Calculations with PBE in the unnamed code were used to find the strain along a shortest lattice vector under uniaxial stress at which V2O5 (single layer) attains a minimum direct gap of 2.41 eV, within 0.01 eV. Only the values -1.5, 0, +1.5 and +3 % can be sampled in the calculations.

A first run was made at +1.5 % and gave 2.34 eV. As the value was too low and the direction of change was not yet known, a second run was made at 0 %. It gave 2.37 eV. According to a straight line through the two latest results, the target lies at about −2.0 %. At −1.5 %, the nearest possible setting, 2.41 eV was obtained. This result is within the tolerance, so the search was concluded.